At which biaxial strain in the (001) plane does the density of Ba2ZrTiO6 (Fm-3m) come to 6.107 g/cm³, within 0.020 g/cm³? We answer this with PET-OMAD-S+D3(BJ) calculations in UPET. Calculations are available only at 0, +1.5, +3 and +4.5 %.

At 0 %, the first calculation yields 6.383 g/cm³.

It is known that stretching a crystal usually lowers its density. As the result was too high, the search moved to +1.5 % and obtained 6.248 g/cm³.

The linear estimate from the last two runs places the target near +3.1 %. We run at +3 %, the closest available setting, and obtain 6.114 g/cm³.

The target of 6.107 g/cm³ is thus met within the tolerance, and the search stops here.

All runs are collected in the table below, in the order of execution.

| strain (%) | density (g/cm³) |
|---|---|
| 0 | 6.383 |
| 1.5 | 6.248 |
| 3 | 6.114 |